Films with (11-20) faces that contain sulfur screened for a given ionisation energy

Among 12 films with (11-20) faces that contain sulfur, one with an ionisation energy of 4.702 eV ± 0.060 eV is to be found. PBE calculations in Quantum ESPRESSO 7.5 are made for one candidate at a time.

From earlier calculations, the following values of mean nearest-neighbour distance are available for the candidates:

```
candidate          crystal structure                   film  mean nearest-neighbour distance (Å)
CdHgS2(11-20)                      –  8 Å, S at the surface                               2.5082
Pb3Se2S(11-20)                 P-3m1                  8.7 Å                               2.8192
Pb2SeS(11-20)                   R-3m                  8.6 Å                               2.7896
ZnCd2SeS2(11-20)                P3m1                  8.3 Å                               2.4329
Cd5Te2Se2S(11-20)                R3m                  8.9 Å                               2.6401
ZnS(11-20)                  wurtzite                  3.8 Å                               2.2683
Ca2Zn2SeS3(11-20)               P3m1                 10.4 Å                               2.4732
GaCuS2(11-20)                   P3m1                  7.6 Å                               2.2576
CdPbSeS(11-20)                   R3m                  8.3 Å                               2.6154
Y4CdAs4S(11-20)                  R3m                  4.5 Å                               2.7310
MgZn4S5(11-20)                   R3m                  5.8 Å                               2.3054
CrAgS2(11-20)                    R3m                  7.1 Å                               2.3421
```

Among films with (11-20) faces that contain sulfur, a larger mean nearest-neighbour distance has mostly been found together with a lower ionisation energy in earlier results. The choice of the next candidate was guided by this. First, MgZn4S5(11-20) is tried, giving 6.168 eV. The result is above the target. Pb2SeS(11-20), whose mean nearest-neighbour distance is larger (2.7896 Å), is calculated next, and 4.752 eV is obtained. The target of 4.702 eV is met within the tolerance, so this crystal is the one that was looked for.